Using PET-OMat-S in UPET, we determine at which biaxial strain in the (010) plane the volume per atom of HfTiV2O8 (Cm) comes to 12.8 Å³, within 0.1 Å³. The runs were limited to -1.2, 0, +1.2 and +2.4 %, and any answer has to be chosen from among these settings.

Run one is made at +1.2 %. It gives 12.5 Å³. The value so far is too low. Since stretching a crystal usually gives it more volume, the next setting to try is +2.4 %, which gives 12.8 Å³. Since this lies within the tolerance, the search is finished.